## Setting the mean nearest-neighbour distance of Li2HCl (R-3m) through the biaxial strain in the (0001) plane

Which biaxial strain in the (0001) plane brings the mean nearest-neighbour distance of Li2HCl (R-3m) to 2.300 Å within 0.003 Å? PBEsol runs in GPAW decide it. Choice of setting is restricted to 0, +1, +2 and +3 %.

Start at +1 %, giving 2.309 Å. So far the value is too high. It is known that stretching a crystal usually moves its atoms apart, so the next run uses 0 % and gives 2.295 Å. The search ends with no setting in tolerance. The results for the neighbouring settings 0 % and +1 % bracket the target of 2.300 Å. 0 % comes closest, at 2.295 Å. Interpolating linearly between them gives about +0.4 %.